At which biaxial strain in the (0001) plane does the density of states near the Fermi level of WN (wurtzite) reach 0.686 states/eV per atom, within 0.005 states/eV per atom? Calculations with optB88-vdW in VASP answer this. Geometries were relaxed with PBEsol in a preceding step. Runs are possible only at 0, +1.5, +3 and +4.5 %.

Starting at 0 %, the result is 0.668 states/eV per atom.
The first run was made at an end of the range, and its value falls short of the target. This leaves settings on one side only, and +3 %, run next, gives 0.717 states/eV per atom.
From a straight line through the last two results, the target lies near +1.1 %. At +1.5 %, the closest available setting, the result is 0.687 states/eV per atom.
This meets the target 0.686 states/eV per atom within the tolerance. The search ends here, after three runs.